### Step by step: reaching a chosen strain normal to the plane in RuSb2 (Pnnm) by changing the biaxial strain in the (100) plane

Using PET-OMat-S in UPET 0.3.1, we calculate the strain normal to the plane of RuSb2 (Pnnm) at several settings of the biaxial strain in the (100) plane, looking for the one that gives 1.15 % within 0.10 %. Runs are available at -1.5, -0.75, +0.75 and +1.5 % and at no other settings.

Our starting point is +0.75 %, which gives −0.64 %. The value so far is too low. We know that a crystal that is stretched in a plane usually gets thinner across it, so the next setting to try is −0.75 %. It gives 0.57 %. A linear estimate from the last two runs points to about −1.47 %. The nearest setting available is −1.5 %, and there the result is 1.18 %. We are now close enough to the target of 1.15 %, and the search is complete after three runs.